From 13 crystals of the CsCl type that contain zinc, a crystal with an elastic constant C44 of 109 GPa, within 4 GPa, was sought. Each candidate was calculated individually with PBEsol in GPAW.

For each candidate, the volume per atom was already available from earlier calculations and is listed here.

| candidate | volume per atom (Å³) |
|---|---|
| ZnCo | 11.39 |
| HfZn | 17.29 |
| ZnAg | 15.11 |
| ZnRh | 13.23 |
| ZrZn | 17.81 |
| YZn | 21.78 |
| LaZn | 25.13 |
| ZnCu | 12.36 |
| TiZn | 14.87 |
| MnZn | 12.68 |
| NaZn | 22.18 |
| ZnNi | 11.49 |
| ZnIr | 13.39 |

Among crystals of the CsCl type that contain zinc, earlier results showed that the elastic constant C44 was mostly lower where the volume per atom was larger, and candidates were chosen accordingly.

A first calculation for ZnCo yielded an elastic constant C44 of 145 GPa. The next candidate, ZnAg, was chosen for its larger volume per atom of 15.11 Å³, because the previous value was too high. It gave 67 GPa. According to a linear estimate, the target corresponded to a volume per atom of about 13.11 Å³. The next candidate was ZnRh (13.23 Å³), which gave 118 GPa. From the last two results, a straight line indicated a volume per atom of about 13.56 Å³. Of the crystals not yet calculated, ZnIr (13.39 Å³) was closest and gave 140 GPa. For ZnIr, the value moved away from the target in spite of the rule of thumb. Other factors besides the volume per atom evidently played a role, and further candidates were calculated. As the last result was too high, the search moved to a larger volume per atom and took TiZn (14.87 Å³), giving 110 GPa. This matched the target of 109 GPa within the tolerance, so this crystal was the one being looked for.